**Target electron affinity of Bi5SbS9 (single layer): determination of the biaxial strain in its plane**

The biaxial strain in its plane is sought at which Bi5SbS9 (single layer) has an electron affinity of 5.63 eV within 0.02 eV. Each run is a PBEsol calculation in VASP 6.6.1. The accessible settings are limited to 0, +1, +2 and +3 %.

The search begins at 0 %, giving 5.28 eV. The first run used an extreme setting and gave a value that is too low, which leaves settings on one side only. The next is +2 %, giving 5.52 eV. A straight line through the last two runs reaches the target at about +2.9 %. The nearest available setting, +3 %, gives 5.62 eV. This meets the target within the tolerance, and no further runs are needed.